Matching a wanted mean nearest-neighbour distance within crystals that contain sodium: a computational search

This search covers 9 crystals that contain sodium and targets a mean nearest-neighbour distance of 2.45 Å within 0.02 Å. The mean nearest-neighbour distance is calculated for each candidate in turn, with PBEsol in GPAW. The table below gives the known mean atomic mass of every candidate.

```
candidate	mean atomic mass (u)
KNaGa2Te4 (I422)	89.0
NaHg (CsCl type)	111.8
NaCrS2 (P-3m1)	34.8
KNaHgTe2 (P-4m2)	103.6
Na2SrSiS4 (P-42c)	36.2
Cs4NaLiGa2Cl12 (R3m)	56.3
Cs2NaGaCl6 (R-3m)	57.1
NaAgCl2 (R-3m)	50.4
Na2SnSe3 (P-1)	66.9
```

Earlier results for crystals that contain sodium show that those with a higher mean atomic mass mostly have a larger mean nearest-neighbour distance, which guides our choice among them. We start with Cs2NaGaCl6, which gives 2.66 Å. The value is above the target. The next candidate should have a lower mean atomic mass. Na2SrSiS4 has 36.2 u, and it gives 2.44 Å. The search ends here, since this crystal is the one that matches 2.45 Å.